For Al2Ga2Se3S (P3m1), the pressure is varied until the volume per atom equals 22.36 Å³ within 0.10 Å³. All runs use rev-vdW-DF2 in Quantum ESPRESSO 7.5. Only the settings 0, 1, 2, 3 and 4 GPa can be used for runs.

The search begins at 0 GPa, which gives 24.23 Å³. So far the result is too high. It is known that pressure lowers the volume per atom. The next setting was therefore 2 GPa, which gave 22.87 Å³.

The last two runs, joined by a straight line, point to about 2.8 GPa. At 3 GPa, the nearest available, 22.38 Å³ is obtained. The target of 22.36 Å³ is met within the tolerance. The search is complete after three runs.